**The shear strain between [11-20] and [1-100] at which SiC (P6_3mc) reaches a chosen band gap**

At which shear strain between [11-20] and [1-100] does SiC (P6_3mc) have a band gap of 2.09 eV, within 0.02 eV? To find out, we run LDA calculations in GPAW at several settings. Calculations are available only at 0, +1.2, +2.4 and +3.6 %, so the answer has to be chosen from among these settings.

A first calculation at 0 % yields 2.18 eV. We started at one end of the available settings, and the value there is too high. Only the settings on the opposite side can help, so the next run uses +2.4 % and yields 1.98 eV. A linear estimate based on the last two runs gives about +1.1 %. The nearest possible setting, +1.2 %, yields 2.08 eV. This meets the target of 2.09 eV within the tolerance, which ends the search.